## Selecting among crystals of space group Amm2 by mean nearest-neighbour distance

Which of 10 crystals of space group Amm2 has a mean nearest-neighbour distance of 2.26 Å, within 0.04 Å? The mean nearest-neighbour distance is calculated with PET-OMAD-S in UPET, one candidate at a time. The table lists the known mean atomic mass of every candidate.

```
candidate   mean atomic mass (u)
Ta3VS10                    65.31
Pb5TeSe2S2                138.57
Ta3VO10                    53.84
ZrHf3O8                    62.89
HfSi3C4                    38.85
Nb5MoN6                    53.71
Al3B5C                     16.33
Ta3VSe10                   98.82
Ag7Au2Sn3                 125.43
WMoSi3Ge                   72.78
```

The choice among crystals of space group Amm2 is guided by earlier results. Within crystals of space group Amm2, a higher mean atomic mass mostly comes with a larger mean nearest-neighbour distance.

For Ta3VSe10, the first candidate, the mean nearest-neighbour distance comes out as 2.36 Å. The target lies below this value, so WMoSi3Ge, at a lower mean atomic mass of 72.78 u, is calculated next: 2.60 Å. With WMoSi3Ge, the result moves the wrong way despite the rule of thumb, so the mean atomic mass does not explain everything. The search proceeds. With the value too high, the next candidate is HfSi3C4, with a lower mean atomic mass (38.85 u). It yields 1.92 Å. Linear estimation places the target at a mean atomic mass near 55.81 u. Among the candidates left, Ta3VO10 lies nearest, at 53.84 u, and its result is 1.82 Å. Against expectation, Ta3VO10 gives a value further from the target. The mean atomic mass is not the whole story, and further candidates follow. With the value too low, the next candidate is Ta3VS10, with a higher mean atomic mass (65.31 u). It yields 2.24 Å. This is the crystal that was looked for, and the search ends.